This search concerns GaAs (wurtzite): which thickness of a film with (10-10) faces brings its ionisation energy to 5.13 eV, within 0.01 eV? Each run is a calculation with r2SCAN in the unnamed plane-wave code. Only the settings 7, 10.5, 14 and 17.5 Å are available for runs.

A first run is made at 14 Å. It gives 5.10 eV.

The value is too low, but a single run does not indicate the direction. A second run at 17.5 Å gives 5.08 eV.

The last step went the wrong way, so the next run is at 7 Å, on the other side. It gives 5.20 eV.

With the target between the values at 7 Å and 14 Å, the next setting is 10.5 Å. It yields 5.13 eV.

The result lies within the tolerance of the target value, so the search is complete after four runs.